Selecting among films with (110) faces by electron affinity

Target: an electron affinity of 1.0 eV, within 0.1 eV, among 16 films with (110) faces. Each candidate is calculated with PBEsol in Quantum ESPRESSO, one after the other.

The following table lists the band gap for each candidate, taken from earlier calculations.

\begin{tabular}{lrrr}
\hline
candidate & crystal structure & film & band gap (eV) \\
\hline
CdS(110) & zinc blende & 8.3 Å & 1.63 \\
In5Sb2As3(110) & – & 11 Å, Sb at the surface & 0.39 \\
YScN2(110) & P4/mmm & 4.7 Å & 0.28 \\
Al2O3(110) & C2/m & 11.3 Å & 2.74 \\
SiGe7(110) & C2/m & 13.0 Å, H-capped & 0.49 \\
AlCuSe2(110) & I-42d & 5.9 Å & 0.63 \\
Si3Ge(110) & Pmn2\_1 & 10.4 Å, H-capped & 1.26 \\
NaHO(110) & P2\_1/m & 9.4 Å & 2.88 \\
HfGeTe4(110) & Cmc2\_1 & 3.8 Å & 1.19 \\
InAlN2(110) & P4/mmm & 6.6 Å & 0.22 \\
ZnTe(110) & zinc blende & 17.1 Å & 1.56 \\
YAl2N3(110) & Cmc2\_1 & 15.0 Å & 2.15 \\
Sn4PbSe5(110) & I4/mmm & 9.0 Å & 0.17 \\
Ga2SbAs(110) & – & 8 Å, Sb at the surface & 0.44 \\
Mg2ZnSnO4(110) & – & 8 Å, Sn at the surface & 1.85 \\
CsCl(110) & – & 14 Å, Cl at the surface & 4.50 \\
\hline
\end{tabular}

In films with (110) faces, the electron affinity is mostly smaller when the band gap is larger, as earlier results show. The search uses this trend to pick candidates.

1. The first candidate is NaHO(110), with an electron affinity of 1.4 eV.
2. Too high. The next candidate, CsCl(110), has a larger band gap of 4.50 eV and gives 1.0 eV.

The value meets the target 1.0 eV within the tolerance, so this crystal is the result of the search.